The question is which of these 12 crystals of space group Cm has a band gap of 0.600 eV, within 0.080 eV. The band gap is calculated with r2SCAN in GPAW, one candidate at a time.

Here is the formation energy of each candidate, taken from earlier calculations:

| candidate | formation energy (eV/atom) |
|---|---|
| Cd4HgTe2Se3 | -0.58 |
| MoAsP | -0.38 |
| MgZnGeO4 | -1.95 |
| Cd7Te5SeS | -0.61 |
| Al5InN6 | -1.31 |
| Ge2BiSb3Te8 | 0.03 |
| Si18GeSn | 0.04 |
| SnPb2Te2Se | -0.46 |
| Ga2In2SbAs3 | -0.31 |
| AlGa2InSbAs3 | -0.40 |
| Mg3HgSe2S2 | -1.24 |
| Cd7Te3Se3S | -0.53 |

Among crystals of space group Cm, a higher formation energy has mostly gone with a smaller band gap in earlier results, so the next candidate is chosen accordingly.

First up is Ge2BiSb3Te8. Its band gap comes out at 0.000 eV. The last result lies below the target. Going to a lower formation energy, the choice is Ga2In2SbAs3 with -0.31 eV/atom, giving 0.000 eV. The result is below the target, so I moved to a crystal with a lower formation energy, namely Cd4HgTe2Se3 at -0.58 eV/atom. It gives 0.580 eV. This is close enough to 0.600 eV, and the search ends here after three runs.